**On the biaxial strain in the (0001) plane required for a given mean nearest-neighbour distance of InAlN2 (P3m1)**

For InAlN2 (P3m1), the biaxial strain in the (0001) plane is sought at which the mean nearest-neighbour distance comes to 1.9805 Å, within 0.0007 Å. Each run is a calculation with SevenNet-0 in SevenNet 0.13.0. The set of settings at which calculations were possible is limited to -1, -0.5, 0, +0.5 and +1 %.

A first run is made at 0 %, giving 1.9773 Å. The search has so far produced a value that is too low. As stretching a crystal usually moves its atoms apart, the next run is made at +1 %, which returns 1.9840 Å.

On a linear estimate from the last two points, the target should be reached at roughly +0.48 %. At +0.5 %, the nearest setting available, the calculation gives 1.9806 Å. This value meets the target of 1.9805 Å within the tolerance, so no further runs are required.